Looking through crystals of space group P-4m2 for a given maximum zone-centre phonon frequency without LO shift

Among 10 crystals of space group P-4m2, I searched for one with a maximum zone-centre phonon frequency without LO shift of 296.53 cm⁻¹, to within 6.00 cm⁻¹, calculating candidates one by one with PBE+D3(BJ) in VASP. I list the volume per atom of each candidate here, as known from earlier calculations.

| candidate | volume per atom (Å³) |
|---|---|
| MgHgBr4 | 32.2 |
| GaAlAs2 | 22.9 |
| GaAlN2 | 11.0 |
| GaAlSb2 | 29.0 |
| LiAlBr4 | 24.4 |
| LiCuBr2 | 21.9 |
| GaAlP2 | 20.2 |
| MgHgI4 | 39.8 |
| CdCl2 | 28.4 |
| LiAlI4 | 33.1 |

Among crystals of space group P-4m2, a larger volume per atom has mostly gone with a lower maximum zone-centre phonon frequency without LO shift in earlier results, so I let that guide which candidate to try.

The first run, on GaAlAs2, gives 371.27 cm⁻¹. Too high, so I move to a larger volume per atom and pick GaAlSb2 (29.0 Å³). The result is 328.85 cm⁻¹. Going by a straight line through the last two results, the target lies near a volume per atom of 33.6 Å³. The closest remaining candidate is LiAlI4, at 33.1 Å³, which gives 322.61 cm⁻¹. That is too high, so I take a crystal with a larger volume per atom: MgHgI4, with 39.8 Å³. It gives 299.25 cm⁻¹. The result is close enough to 296.53 cm⁻¹, which makes this the crystal I was after.